11 crystals that contain germanium are candidates. Target band gap: 0.454 eV, within 0.090 eV. Each is calculated in turn with LDA in CP2K.

Mean nearest-neighbour distance for each candidate, from earlier calculations:

```
candidate      structure  mean nearest-neighbour distance (Å)
Si3Ge2Sn            Imm2                                2.406
GeSnSb2Te5            Cm                                2.877
Si5Ge3Sn2            R3m                                2.412
Si7Ge               Pmm2                                2.336
CaGeH2O4           I-42d                                1.422
GeBi4Te7           P-3m1                                3.043
Ge2SeS            P4/mmm                                2.706
Ge5SnN8               Pm                                1.826
Ge2BiSbTe2Se3         Cm                                2.684
GeSnSb4Te2S6          Cm                                2.677
Cs2Ge2Br3Cl3       P-4m2                                2.831
```

Earlier results for crystals that contain germanium show that those with a larger mean nearest-neighbour distance mostly have a smaller band gap. This guides the choice.

1. Ge2BiSbTe2Se3 first: 0.000 eV.
2. The value lies below the target, and a candidate with a smaller mean nearest-neighbour distance is taken: Si3Ge2Sn (2.406 Å), which gives 0.294 eV.
3. Linear estimate from the last two results: mean nearest-neighbour distance about 2.255 Å. Closest remaining is Si7Ge, at 2.336 Å, giving 0.461 eV.

That meets the target. The search ends with this crystal after three runs.